### Finding a crystal with a given mean nearest-neighbour distance among crystals that contain carbon

Which of 17 crystals that contain carbon has a mean nearest-neighbour distance of 1.559 Å, within 0.050 Å? To find out, we calculate the mean nearest-neighbour distance with r2SCAN+D3(BJ) in the unnamed plane-wave code for one candidate after another.

For all candidates the mean atomic mass is already known. It is listed here.

| candidate | structure | mean atomic mass (u) |
|---|---|---|
| TeH2C10O2F4 | P-1 | 18.8 |
| TiV2C2 | R-3m | 34.8 |
| Sc4C3N | Pm-3m | 28.7 |
| HgH14C14N2Cl2O | P-1 | 14.6 |
| ZrSiC2 | P6_3mc | 35.8 |
| ScC | rock salt | 28.5 |
| AgCNO | P2_1/m | 37.5 |
| H4SeCN2 | P2_1/c | 15.4 |
| Si5Ge2C5 | Cm | 28.8 |
| C5Cl4 | P2_1/c | 22.4 |
| TeH4CN2 | P2_1/c | 21.5 |
| Si4GeC5 | R3m | 24.5 |
| H8C16O3 | P2_12_12_1 | 9.2 |
| SeC2S2N2 | Pnma | 27.9 |
| H6C8O | P2_1 | 7.9 |
| H7C14N2Cl | P-1 | 9.9 |
| Mg3RuC4 | Immm | 27.8 |

In earlier results for crystals that contain carbon, the mean nearest-neighbour distance was mostly larger when the mean atomic mass was higher. The next candidate is chosen with this in mind.

1. First we calculate H6C8O, which gives 1.173 Å.
2. The value lies below the target. The next candidate, TeH2C10O2F4, has a higher mean atomic mass of 18.8 u and yields 1.326 Å.
3. Drawing a straight line through the last two results, we expect the target near a mean atomic mass of 35.4 u. ZrSiC2, with 35.8 u, is the nearest remaining candidate and gives 1.967 Å.
4. A linear estimate from the last two results points to a mean atomic mass of about 25.0 u. The closest candidate left is Si4GeC5, at 24.5 u. It gives 1.888 Å.
5. The result lies above the target, so the search moves to a lower mean atomic mass. TeH4CN2, at 21.5 u, gives 1.188 Å.
6. A straight line through the two latest results meets the target at a mean atomic mass of about 23.1 u, so the next candidate is C5Cl4, at 22.4 u. It yields 1.536 Å.

This crystal meets the target of 1.559 Å, and the search stops after six runs.